At which biaxial strain in the (110) plane does the volume per atom of Li2VCuS4 (P-42m) reach 23.45 Å³, within 0.04 Å³? To answer this, we ran PBEsol calculations in VASP. The available runs cover -1, 0, +1 and +2 %, and nothing in between or beyond.

Starting at 0 %, we get 22.97 Å³. So far the result is too low. We know that stretching a crystal usually gives it more volume, so the search moves to +1 %. That run gives 23.21 Å³. From the last two runs, a linear estimate gives roughly +2.0 %. The next run is at +2 %, the nearest available, and gives 23.45 Å³. This is close enough to the target of 23.45 Å³, and the search ends after three runs.